PbSe (rock salt): change in volume per atom against pressure

Which pressure brings the change in volume per atom of PbSe (rock salt) to -7.1 %? We accept results within 0.4 %. Each run is done with UPET 0.3.1 at the PET-OMAD-S level. Runs can be done at 2, 4, 6 and 8 GPa and nowhere else. Any answer has to come from one of these settings.

Starting point: 8 GPa. This gives -11.7 %. Run one sat at the edge of the available settings. The value it gave was too low. So the search can only move one way from here. Next up is 4 GPa, which gives -6.9 %. The result falls within the tolerance. The search is done, with two runs in total.